In this example we search for a value of the biaxial strain in the (0001) plane. At that value, the mean nearest-neighbour distance of Zr2HfN3 (P-3m1) should be 2.2736 Å, give or take 0.0010 Å. We use PBE in VASP for every run. Keep in mind that only a few settings are available. They are -1, 0, +1 and +2 %.

Our starting point is +1 %. There the calculation gives 2.2819 Å.

The current value is too high. Here the physics helps, since stretching a crystal usually moves its atoms apart. The next setting is therefore 0 %. It gives 2.2731 Å.

This value lies within the tolerance. The search ends after two runs.